The aim is to find, among 12 crystals of space group R-3, one with a band gap of 4.7 eV, within 0.2 eV. Candidates are calculated one after the other with PBEsol in VASP.

Known beforehand for all candidates is the mean atomic mass, given here:

\begin{tabular}{lr}
\hline
candidate & mean atomic mass (u) \\
\hline
CuSnF6 & 37.0 \\
ScInF6 & 34.2 \\
Sn & 118.7 \\
GaInS3 & 56.1 \\
LiSbO3 & 35.3 \\
RbAlC2O6 & 23.2 \\
IClO & 59.4 \\
La2TiFeO6 & 47.8 \\
La2AlInO6 & 51.6 \\
Ge & 72.6 \\
LaNbSn2O6 & 56.5 \\
LiNbBr6 & 72.4 \\
\hline
\end{tabular}

Previous results on crystals of space group R-3 indicate that the band gap is mostly smaller when the mean atomic mass is higher. This trend directs the search.

First, Sn is calculated. Result: 0.0 eV.

Below target, so the next candidate is IClO, with a lower mean atomic mass of 59.4 u. It gives 1.0 eV.

The result falls short of the target. Next comes RbAlC2O6, whose mean atomic mass is lower at 23.2 u. Result: 4.6 eV.

The crystal meets the criterion, so no further candidate is needed. Total: three runs.